We searched for the share of Ga replaced by In that brings the band gap of GaSe (single layer) to 1.65 eV within 0.02 eV, using PBEsol in GPAW. We can run at 0, 33.3, 66.7, 83.3 and 100 % and at no other setting.

Starting at 33.3 %, we obtain 1.77 eV. The value is too high. With only one point, the direction is unclear, so we try 0 %, which gives 1.87 eV. A linear estimate from the last two runs puts the target at about 73 %, so we run the closest setting, 66.7 %, and get 1.76 eV.

Still short of the target after the last step, we go further to 83.3 %, which yields 1.64 eV. This lies close enough to the target of 1.65 eV, and the search is complete after four runs. Interpolation between the runs gives about 81.9 % for exactly 1.65 eV.